The aim is to find the share of S replaced by Se at which BaS (rock salt) has a transverse speed of sound of 2.43 km/s, to within 0.02 km/s. The runs use PBEsol in Quantum ESPRESSO. The choice is limited to 0, 25, 50, 75 and 100 %. Settings in between can't be run.

At 25 %, the result is 2.34 km/s.
That is too low. One run alone does not tell which way to go, so the next is at 75 %. It gives 2.19 km/s.
That step went the wrong way, so the next run is on the other side, at 0 %. It gives 2.43 km/s.
Good enough. The search is finished.